The volume per atom of BaS2 (C2/c) as a function of share of S replaced by Se

The question for BaS2 (C2/c) is at which share of S replaced by Se its volume per atom reaches 29.9 Å³, within 0.2 Å³. We answer it with PET-MAD-S 1.6 calculations in UPET. It is worth keeping in mind that the runs are limited to a fixed set of settings, namely 0, 25, 50, 75 and 100 %.

The search begins at 25 %, where the value is 30.8 Å³. We are above the target, and with only one run the way forward is not clear. At 75 % the value is 32.7 Å³. The linear estimate from the last two runs is about 1 %. The nearest available setting is 0 %, and there the value is 29.8 Å³. The value of 29.8 Å³ at 0 % lies within the tolerance, so the search is complete after three runs.